# Search among crystals that contain lead for a specified value of the band gap

A band gap of 3.069 eV, within 0.100 eV, is sought among 10 crystals that contain lead. For this purpose, the candidates are calculated individually with VASP 6.6.1 at the PBEsol0 level. The crystal structures were relaxed beforehand with PBE. Known values of the mean atomic mass are collected for every candidate in the table below.

| candidate | mean atomic mass (u) |
|---|---|
| SnPb2O4 (P4_2/mbc) | 85.30 |
| GePbCl4 (R-3m) | 70.27 |
| Li8GePbO8 (Amm2) | 25.74 |
| Pb4SeS3 (Cmmm) | 125.49 |
| MgPbSeS (R3m) | 85.63 |
| SrZrTiPbO6 (Pm) | 52.99 |
| SrTi2PbO6 (I4mm) | 48.65 |
| HfPb3F10 (Pmmm) | 70.72 |
| PbBiSbO6 (P312) | 70.44 |
| SnPb2TeS2 (I4mm) | 120.80 |

The choice of the next candidate was guided by earlier results for crystals that contain lead, according to which the band gap mostly falls as the mean atomic mass rises.

For Pb4SeS3, the first candidate, the band gap is calculated to be 1.473 eV. As the value falls short of the target, a candidate with a lower mean atomic mass is chosen, namely MgPbSeS (85.63 u), which yields 3.004 eV. This is within the tolerance of the target, 3.069 eV, and this crystal is therefore identified as the one sought. The search ended after two runs.